Question: which of 12 crystals that contain lutetium has a band gap of 5.4 eV, within 0.2 eV? The band gap is calculated for one candidate at a time with r2SCAN in VASP. Geometries come from an earlier relaxation with PBEsol.

Known in advance for all candidates: the mean atomic mass.

```
candidate  structure  mean atomic mass (u)
LuSc2TaO7     C222_1                  50.7
Lu3GaN4        Pm-3m                  81.3
LuAlO3           R32                  50.0
Lu3YS3O3          Pm                  75.8
Lu2ScAlO6     P4/mmm                  51.8
LuBi       rock salt                 192.0
LuPtBi      P4_2/mmc                 193.0
Lu2AlAs3       P-6m2                 100.3
LuTaO4          P2/c                  70.0
LaLu2YO6      P4/mmm                  67.4
LuTeF           R-3m                 107.2
LuGaN2        P4/mmm                  68.2
```

Earlier results for crystals that contain lutetium show that a higher mean atomic mass mostly goes with a smaller band gap. This guides the choice of the next candidate.

For Lu3YS3O3, calculated first, the result is 2.6 eV. Being below the target, this result points to a crystal with a lower mean atomic mass. LuAlO3, whose mean atomic mass is 50.0 u, gives 5.3 eV. This crystal is the one sought. Search complete.